Screening of crystals with the rock-salt structure by electron mean free path at 300 K

This entry records a search among 10 crystals with the rock-salt structure for one with an electron mean free path at 300 K of 27.27 nm, to within 0.90 nm. Candidates are calculated one after another using PBEsol in the unnamed plane-wave code.

The density of states at the Fermi level of each candidate is known from earlier calculations and is listed below.

| candidate | DOS at the Fermi level (states/eV per atom) |
|---|---|
| HfC | 0.2 |
| ZrN | 0.3 |
| TiN | 0.4 |
| NbC | 0.4 |
| ScAs | 0.1 |
| HfN | 0.3 |
| ScSb | 0.2 |
| ScP | 0.1 |
| TiC | 0.2 |
| ZrC | 0.2 |

Earlier results for crystals with the rock-salt structure show that those with a higher density of states at the Fermi level mostly have a shorter electron mean free path at 300 K. This trend guides the choice of candidates here. First, ZrN was calculated, giving 6.09 nm. The value lies below the target. The next calculation was for ScAs, which has a lower density of states at the Fermi level (0.1 states/eV per atom), and the result was 27.73 nm. This identifies the crystal in question, and no further candidates were examined.